## Finding the share of Sn replaced by Pb that gives CdSn3S4 (Pm-3m) the density we want

We want the share of Sn replaced by Pb at which the density of CdSn3S4 (Pm-3m) reaches 6.752 g/cm³, within 0.100 g/cm³, and we find it with r2SCAN calculations in VASP. Here the calculations cover 0, 33.3, 66.7 and 100 % and no other settings.

Running first at 66.7 %, we get 6.527 g/cm³. That is too low, and one run doesn't tell us which way to go, so we try 0 % next, which gives 5.291 g/cm³. That moves the value the wrong way, so we try 100 % on the opposite side and get 7.112 g/cm³. Here the search runs out of settings. 6.752 g/cm³ sits between what 66.7 % and 100 % give, and those two are neighbours, but each falls outside the tolerance. The best we have is 66.7 % at 6.527 g/cm³. A straight line between their results crosses 6.752 g/cm³ near 80 %.

Below, the runs appear in the order we made them, each one as described above.

| share replaced (%) | density (g/cm³) |
|---|---|
| 66.7 | 6.527 |
| 0 | 5.291 |
| 100 | 7.112 |